Among 10 crystals of space group Cm that contain sulfur, a crystal with a band gap of 0.4 eV, within 0.1 eV, is sought. Each candidate is calculated in turn with optB88-vdW using VASP 6.6.1. The crystal structures had been relaxed beforehand with PBEsol. The candidates and their known mean atomic mass are as follows.

| candidate | mean atomic mass (u) |
|---|---|
| Cd5PbSe3S3 | 91.86 |
| CsK3S6 | 44.26 |
| Ge5Te2Se2S | 80.84 |
| Cs4V2S5 | 72.17 |
| Sn2TeS | 99.27 |
| Cs4Cr2S5 | 72.36 |
| CsK3SeS5 | 48.95 |
| Cd2Sn2SeS3 | 79.67 |
| CsK3Se2S4 | 53.64 |
| Cd5HgTe5S | 119.39 |

Among crystals of space group Cm that contain sulfur, those with a higher mean atomic mass have mostly had a smaller band gap in earlier results, and the search uses this as a guide.

First, Cd5HgTe5S is calculated. Its band gap is 0.2 eV. The result is too low. The next candidate, Sn2TeS, has a lower mean atomic mass (99.27 u) and gives 0.0 eV. For Sn2TeS, the result departed from the target, in contrast to the expected trend. This shows that the mean atomic mass alone does not decide the result. The search continues. Since the value falls short of the target, a crystal with a lower mean atomic mass is chosen next. This is Ge5Te2Se2S, at 80.84 u, which gives 0.3 eV. The result agrees with the target of 0.4 eV within the tolerance. The search ends with this crystal.